The thickness of a film with (11-20) faces at which MgHgO2 (P3m1) reaches a target band gap

The aim is to find the thickness of a film with (11-20) faces at which the band gap of MgHgO2 (P3m1) reaches 0.613 eV, to within 0.050 eV. The band gap is calculated with PBE in SIESTA. All crystal structures were relaxed beforehand with PBEsol. Calculations are available only at the following settings: 5.1, 6.7, 8.4 and 10.1 Å.

The first setting tried is 5.1 Å, and the value there is 1.579 eV. The search proceeds to 6.7 Å and obtains 1.565 eV. This follows from the first run, made at the edge of the range, having returned too high a value, which left only one side to explore.

That moved towards the target without reaching it, so the search goes further, to 8.4 Å, which gives 1.035 eV. The change was in the right direction but too small. Going on to 10.1 Å gives 0.637 eV. That is close enough to 0.613 eV, and no further runs are made. In total four runs were needed.